NiPtMo (Imm2): finding the strain along [001] under uniaxial stress that gives a chosen density

At what strain along [001] under uniaxial stress does the density of NiPtMo (Imm2) reach 14.48 g/cm³, within 0.01 g/cm³? Calculations with PBEsol in VASP 6.6.1 answer this question. Runs are possible at -2, -1, 0, +1 and +2 % and at no other setting.

The first run, at +2 %, gives 14.27 g/cm³. The current value is too low. Since stretching a crystal usually lowers its density, the setting should move accordingly. The next run uses +1 %. Its value is 14.32 g/cm³. A straight line through the last two runs reaches the target at about -2.2 %. The nearest available setting is -2 %, and it gives 14.48 g/cm³. With this result the target is met within the tolerance. In total the search took three runs.